**In search of the right strain along [001] under uniaxial stress: the minimum direct gap of PtS (P4_2/mmc)**

At which strain along [001] under uniaxial stress does the minimum direct gap of PtS (P4_2/mmc) come to 0.184 eV, within 0.020 eV? I tried to answer this with LDA (VWN) calculations in FLEUR. The geometries were relaxed beforehand, using r2SCAN. The settings available to me were limited to -1.5, 0, +1.5 and +3 %.

The first calculation, at 0 %, comes out at 0.381 eV.

Since the value is too high and one run cannot show the direction, I added a run at +3 %. It gives 0.173 eV. This falls within the tolerance, and I stopped there.